We look for a crystal among 10 crystals of space group I-4 whose minimum direct gap is 1.7 eV, within 0.1 eV. The minimum direct gap is calculated with PBEsol, using Quantum ESPRESSO, for one candidate after the other.

For each candidate we already have the formation energy from previous calculations:

```
candidate,formation energy (eV/atom)
ZrHfGe2O8,-2.6979
Si9Ge,0.0029
HfSi4GeN8,-1.0160
AlGa4N5,-0.7777
BaSrW2O8,-2.6801
Ga4As2PN,-0.3040
YGa2InN4,-0.6441
NaLaAu4O8,-1.0574
Ga2HgTe4,-0.2534
In2HgTe4,-0.2483
```

For crystals of space group I-4, a higher formation energy has mostly gone together with a smaller minimum direct gap in earlier results, and this helps us decide which candidate to try.

The first candidate is Si9Ge, with a minimum direct gap of 1.1 eV. The value falls short of the target, so we go to a lower formation energy. For Ga2HgTe4 (formation energy −0.2534 eV/atom), the result is 0.7 eV. With Ga2HgTe4, the value moved away from the target. The rule of thumb does not hold here, which means the formation energy is not all that counts. We continue. Since the result is below the target, we look for a lower formation energy. HfSi4GeN8, at −1.0160 eV/atom, gives 2.5 eV. From a linear estimate, a formation energy of about −0.6771 eV/atom should hit the target. Of the remaining crystals, YGa2InN4 is closest at −0.6441 eV/atom, and its result is 1.6 eV. This crystal is the one we were looking for, so the search ends after four runs.